Here is a search problem. Which of these 8 crystals with the wurtzite structure has a density of states near the Fermi level of 0.892 states/eV per atom to within 0.030 states/eV per atom? We answer it with CP2K at the PBEsol level, one candidate after another.

Earlier calculations give the mean nearest-neighbour distance for each candidate, as listed here.

| candidate | mean nearest-neighbour distance (Å) |
|---|---|
| WC | 1.9693 |
| WP | 2.3915 |
| RuAs | 2.3623 |
| WN | 1.9851 |
| WAs | 2.5591 |
| TaN | 1.9604 |
| NbN | 1.9794 |
| CoAs | 2.2956 |

Earlier results for crystals with the wurtzite structure show that those with a larger mean nearest-neighbour distance mostly have a higher density of states near the Fermi level. We use this to guide the choice.

We start with WN, which gives 0.660 states/eV per atom. Being below the target, the result points to a larger mean nearest-neighbour distance. For CoAs (mean nearest-neighbour distance 2.2956 Å), the calculation gave 0.898 states/eV per atom. This crystal meets the target, and we have found it after two runs.